Which of the films with (010) faces reaches a target ionisation energy

The target is an ionisation energy of 6.1 eV, with a tolerance of 0.1 eV. We compute candidates from 15 films with (010) faces one after the other, using rSCAN in VASP 6.6.1. Before these calculations, we relax the crystal structures with PBEsol. For each candidate, the band gap is known from earlier calculations. The table lists these values.

```
candidate,crystal structure,film,band gap (eV)
HfO2(010),P2_1/c,10.3 Å,2.194
Bi2O3(010),P2_1/c,8.1 Å,2.748
ZnCd3Se4(010),Cm,10.5 Å,1.937
CaHgF4(010),Cmmm,11.1 Å,2.356
HgPb3Te3Se(010),Amm2,18.2 Å,0.621
Sc2AlIn3N6(010),–,"10 Å, N at the surface",0.640
Al4GaAs5(010),Imm2,10.1 Å,1.056
TiO2(010),Pbca,13.8 Å,2.672
Ge4SnTe3Se2(010),Cm,6.2 Å,0.565
Na2SO4(010),Fddd,12.2 Å,5.125
CsInTe3(010),P2_1/c,19.9 Å,1.385
AgBi2S3Br(010),P2_1/m,10.0 Å,1.353
TaVO5(010),P2_1/m,9.3 Å,1.391
Ga2AsP(010),Cm,17.6 Å,1.446
CsRbCu2O4(010),Amm2,7.6 Å,0.579
```

Earlier results for films with (010) faces show that those with a larger band gap mostly have a higher ionisation energy. This guides the choice of the next candidate.

The first candidate is TiO2(010), and its ionisation energy comes out as 8.2 eV.

Since the result is too high, we go to a smaller band gap: Sc2AlIn3N6(010), at 0.640 eV, gives 4.1 eV.

Drawing a straight line through the last two results, we expect the target at a band gap of about 1.631 eV. The nearest candidate left is Ga2AsP(010) (1.446 eV), which yields 5.3 eV.

A straight line through the two latest results points to a band gap near 1.983 eV. Of the candidates left, ZnCd3Se4(010) (1.937 eV) fits best. It gives 6.1 eV.

That is within the tolerance, so the search has found its crystal.